## Screening point defects in crystals that contain oxygen by maximum gap near the Fermi level

The task is to find, among 10 point defects in crystals that contain oxygen, one with a maximum gap near the Fermi level of 2.724 eV, to within 0.100 eV. Each candidate needs its own PBE calculation in Quantum ESPRESSO 7.5.

Previous calculations supply the change in volume per atom of all candidates, listed below.

```json
[
  {"candidate": "Ba2SrTi3O9", "crystal structure": "Pm", "defect": "11.1% N", "change in volume (%)": 3.8},
  {"candidate": "KLaTi2O6", "crystal structure": "Amm2", "defect": "In-doped, cell of 30 atoms", "change in volume (%)": 3.7},
  {"candidate": "SnSiO4", "crystal structure": "P2", "defect": "8.33% N", "change in volume (%)": 0.6},
  {"candidate": "SrTiO3", "crystal structure": "P4/mmm", "defect": "Bi-doped, +1% biaxial strain in the (001) plane, cell of 30 atoms", "change in volume (%)": -0.6},
  {"candidate": "BaZrO3", "crystal structure": "Cmmm", "defect": "25% Nb, +1.2% biaxial strain in the (110) plane", "change in volume (%)": -1.2},
  {"candidate": "GaCuO2", "crystal structure": "P6_3/mmc", "defect": "25% Zn", "change in volume (%)": 0.9},
  {"candidate": "Ba2HfTiO6", "crystal structure": "P4/mmm", "defect": "V-doped, cell of 40 atoms", "change in volume (%)": -0.5},
  {"candidate": "LaYAl2O6", "crystal structure": "R32", "defect": "Zr-doped, cell of 40 atoms", "change in volume (%)": -0.2},
  {"candidate": "ZrCd2O4", "crystal structure": "spinel", "defect": "N-doped, cell of 28 atoms", "change in volume (%)": 0.3},
  {"candidate": "La2AlGaO6", "crystal structure": "R-3", "defect": "Ca-doped, cell of 30 atoms", "change in volume (%)": -0.8}
]
```

We pick candidates with a simple rule that holds for point defects in crystals that contain oxygen: a larger change in volume per atom usually comes with a smaller maximum gap near the Fermi level. You start with GaCuO2 with 25% Zn, which gives 0.439 eV. The value is too low. Next is BaZrO3 with 25% Nb, whose change in volume per atom of -1.2 % is smaller, and the result is 2.675 eV. The value is close enough to 2.724 eV, so this crystal is the answer.